**How the pressure can bring W (bcc) to a wanted mean nearest-neighbour distance**

In this section I look for the pressure that brings the mean nearest-neighbour distance of W (bcc) to 2.723 Å, within 0.001 Å, with calculations done in VASP 6.6.1 at the r2SCAN level. Only the settings 0, 3, 6 and 9 GPa were available for the runs.

A first run was made at 6 GPa and gave 2.731 Å.

Physics gives a clear hint here: pressure usually brings the atoms closer together. With the value too high, the next setting to try was 9 GPa, and it produced 2.723 Å. This meets the target of 2.723 Å within the tolerance, which brought the search to an end.